# Finding the biaxial strain in the (0001) plane that gives TaCuN2 (R-3m) a chosen in-plane stress

Aim: find the biaxial strain in the (0001) plane at which TaCuN2 (R-3m) has an in-plane stress of 4.72 GPa, within 1.00 GPa. Method: PBEsol, run in GPAW. The available settings are -2.4, -1.2, +1.2 and +2.4 %, and no others.

At +2.4 %, the first calculation gives 8.76 GPa. So far the result is too high. It is known that more stretching needs more tensile stress. The search therefore moves to +1.2 %, which gives 4.59 GPa. That is within the tolerance, so the search ends here. Exactly 4.72 GPa would lie at roughly +1.24 %, by interpolation between runs.